We want to find, among 9 crystals that contain lithium, one whose minimum direct gap is 10.54 eV to within 0.40 eV. Each candidate is calculated in turn with rSCAN in VASP. The mean atomic mass of each candidate is already known and is listed below.

| candidate | mean atomic mass (u) |
|---|---|
| LiCdP (half-Heusler) | 50.1 |
| LiGaTe2 (I-42d) | 83.0 |
| LiTa2AgO6 (Cmmm) | 57.3 |
| LiAlTe2 (I-42d) | 72.3 |
| LiBF4 (P-43m) | 15.6 |
| LiF (rock salt) | 13.0 |
| LiSbTe2 (R-3m) | 96.0 |
| Li2MgC2O6 (R-3) | 14.4 |
| Li5NCl2 (R-3m) | 15.0 |

In earlier results for crystals that contain lithium, the mean atomic mass and the minimum direct gap mostly move in opposite directions, those with a higher mean atomic mass having a smaller minimum direct gap. We follow this trend in choosing.

For LiCdP, the first candidate, the result is 1.10 eV. That falls short, so a crystal with a lower mean atomic mass is next. For LiF, with a mean atomic mass of 13.0 u, we find 10.67 eV. This is the crystal we wanted, and the search ended after two runs.